For 11 crystals that contain silicon, the question is which one reaches a band gap of 1.06 eV within 0.20 eV. One candidate after another is calculated with HSE06, using VASP. The calculations start from structures previously relaxed with r2SCAN. Listed below is the mean atomic mass of each candidate, known before the search.

```
candidate        structure  mean atomic mass (u)
TiSi                  Pnma                  38.0
Si9Ge                  I-4                  32.5
Cd2Cu4Si2Te3Se5         Cm                  82.1
Si2Ge4SnPb             I-4                  84.1
FeSi                 P2_13                  42.0
Si3Ge3PbC             P3m1                  65.2
SiGe3               P6_3mc                  61.5
CoNiRuSi6             P3m1                  43.0
TiSi2SnO8             P3m1                  29.2
MgSiO3                Cmcm                  20.1
TiSiO4              I4_1md                  23.3
```

For crystals that contain silicon, earlier results indicate that the band gap is mostly smaller where the mean atomic mass is higher. This trend guides the choice.

1. For the first candidate, TiSi, the band gap comes out as 0.00 eV.
2. Because the last result is too low, TiSi2SnO8 is chosen next for its lower mean atomic mass, 29.2 u. It yields 5.33 eV.
3. A linear estimate puts the target at a mean atomic mass of about 36.2 u. Of the remaining crystals, Si9Ge is nearest, at 32.5 u, and it yields 1.14 eV.

That crystal meets the target of 1.06 eV, and the search stops here.